The task is to pick out, from 12 point defects in crystals that contain sulfur, one with a substitution energy of -1.94 eV within 0.20 eV. The candidates are calculated singly with PBEsol in VASP. From previous calculations we know the distance to the site's neighbours for every candidate. Here they are:

```json
[
  {"candidate": "Hg2SeS", "crystal structure": "P3m1", "defect": "Al-doped, cell of 36 atoms", "mean distance to neighbours (Å)": 2.31},
  {"candidate": "Cu3AsS4", "crystal structure": "P-43m", "defect": "Si-doped, cell of 32 atoms", "mean distance to neighbours (Å)": 2.17},
  {"candidate": "ZnHgS2", "crystal structure": "P3m1", "defect": "In-doped, cell of 32 atoms", "mean distance to neighbours (Å)": 2.48},
  {"candidate": "Cu2HgSnS4", "crystal structure": "I-42m", "defect": "Pb-doped, cell of 32 atoms", "mean distance to neighbours (Å)": 2.58},
  {"candidate": "NiS2", "crystal structure": "Pa-3", "defect": "Pt-doped, cell of 24 atoms", "mean distance to neighbours (Å)": 2.41},
  {"candidate": "Nb2CS", "crystal structure": "P6_3/mmc", "defect": "N-doped, cell of 32 atoms", "mean distance to neighbours (Å)": 2.17},
  {"candidate": "Ti2CuS4", "crystal structure": "spinel", "defect": "Pt-doped, cell of 28 atoms", "mean distance to neighbours (Å)": 2.39},
  {"candidate": "MgZn5Se3S3", "crystal structure": "P3m1", "defect": "Al-doped, cell of 36 atoms", "mean distance to neighbours (Å)": 2.39},
  {"candidate": "TlNi2S2", "crystal structure": "I4/mmm", "defect": "Fe-doped, cell of 25 atoms", "mean distance to neighbours (Å)": 2.19},
  {"candidate": "MgCdSeS", "crystal structure": "R3m", "defect": "As-doped, cell of 28 atoms", "mean distance to neighbours (Å)": 2.61},
  {"candidate": "Zn2Cd3Se2S3", "crystal structure": "Cm", "defect": "Sb-doped, cell of 30 atoms", "mean distance to neighbours (Å)": 2.62},
  {"candidate": "CdHgSeS", "crystal structure": "R3m", "defect": "Zn-doped, cell of 28 atoms", "mean distance to neighbours (Å)": 2.42}
]
```

In earlier results for point defects in crystals that contain sulfur, those with a larger distance to the site's neighbours have tended to show a higher substitution energy, and we use that to choose the next candidate.

We began with Fe-doped TlNi2S2, whose substitution energy comes out at -0.25 eV.

The result is above the target, so the next pick has a smaller distance to the site's neighbours. That is Si-doped Cu3AsS4, with 2.17 Å, and it gives -1.82 eV.

That matches the target of -1.94 eV, so this crystal is our answer and the search is done.